# NiWO4 (P2/c): biaxial strain in the (001) plane required for a target effective electron mass

Calculations with PBE in VASP determine at which biaxial strain in the (001) plane the effective electron mass of NiWO4 (P2/c) reaches 1.04 mₑ within 0.01 mₑ. Calculations are available only at -1.5, -0.75, 0, +0.75 and +1.5 %.

A first run at 0 % gives 0.93 mₑ. The value is too low. Since a single run gives no direction, a second run follows at -1.5 %, giving 0.84 mₑ. From a straight line through the last two results, the target lies at about +1.83 %. We run at +1.5 %, the nearest setting available, and obtain 1.04 mₑ. This lies within tolerance, so the search stops after three runs.